Isotopically pure lattice thermal conductivity at 300 K across crystals with the zinc-blende structure

Among 9 crystals with the zinc-blende structure, I searched for one with an isotopically pure lattice thermal conductivity at 300 K of 58.3 W/(m K), within 9.0 W/(m K). The calculations used PET-OMAD-S in UPET 0.3.1, one candidate per run. The candidates and their known mean atomic mass:

```
candidate  mean atomic mass (u)
InSb                      118.3
SnC                        65.4
BeS                        20.5
InAs                       94.9
GaSb                       95.7
BP                         20.9
AlAs                       51.0
HfC                        95.3
CdTe                      120.0
```

The choice was guided by earlier results for crystals with the zinc-blende structure. In those, a higher mean atomic mass mostly came with a lower isotopically pure lattice thermal conductivity at 300 K.

The first candidate is GaSb. Its isotopically pure lattice thermal conductivity at 300 K comes out as 28.8 W/(m K).

This falls short. InAs has a lower mean atomic mass, 94.9 u, so I tried it next. It gives 21.5 W/(m K).

InAs took the result further from the target. That shows the mean atomic mass is only a rough guide. Since the result is below the target, we pick a crystal with a lower mean atomic mass, namely AlAs (51.0 u). It gives 63.8 W/(m K).

So this is the crystal that meets 58.3 W/(m K).